At which biaxial strain in the (001) plane does the strain normal to the plane of ZnCdTeSe (Pm) reach 1.6 %, within 0.2 %? Calculations with Stillinger-Weber in LAMMPS answer this. The choice is limited to -2, -1, +1 and +2 %, since runs are possible only there.

At +1 %, the first run gives −0.8 %. −2 % comes next and gives 1.7 %. It was chosen because the value so far is too low and a crystal that is stretched in a plane usually gets thinner across it. This is within the tolerance, so the search ends after two runs. Interpolating between the runs gives about −1.88 % for exactly 1.6 %.